Our aim was to locate the pressure at which LaC2 (I4/mmm) has a change in volume per atom of −5.1 %, allowing a deviation of 0.4 %, and we did this through a series of PBE calculations in VASP. Only the settings 2, 4, 6 and 8 GPa were available for runs, and no values between them have been computed.

A first run at 8 GPa yielded −7.3 %. Since the first result was too low and had come from a setting at the edge of the range, every remaining candidate lay on a single side of it. The search moved to 4 GPa, and this run gave −4.0 %. From a linear estimate based on the last two runs we expected the target at about 5.3 GPa, so we ran at 6 GPa, the closest setting available, and obtained −5.8 %. With the neighbouring settings 4 GPa and 6 GPa bracketing the target of −5.1 % but neither result within the tolerance, the search concluded without success. Of the two, 6 GPa came nearest, at −5.8 %. Linear interpolation between them gives an estimate of about 5.2 GPa.

All of the runs described above appear in the next table, listed in the sequence in which they were made.

```
pressure (GPa)  change in volume (%)
8                               −7.3
4                               −4.0
6                               −5.8
```